**LiO (P6_3/mmc): finding the biaxial strain in the (0001) plane that gives a wanted minimum direct gap**

We looked for the biaxial strain in the (0001) plane at which the minimum direct gap of LiO (P6_3/mmc) comes to 2.153 eV, allowing a tolerance of 0.006 eV. Each run used PBEsol in VASP. Bear in mind that we can only look at -1.5, -0.75, 0, +0.75 and +1.5 %, since those are the settings for which runs can be done here.

The first run, at 0 %, gives 2.124 eV.
That is too low, and one run alone does not show which way to move, so a second run was made at −0.75 %. It gives 2.094 eV.
From the last two runs, a linear estimate places the target at about +0.72 %. At +0.75 %, the closest available setting, the result is 2.152 eV.
The search is finished: the result lies within the tolerance, reached in three runs.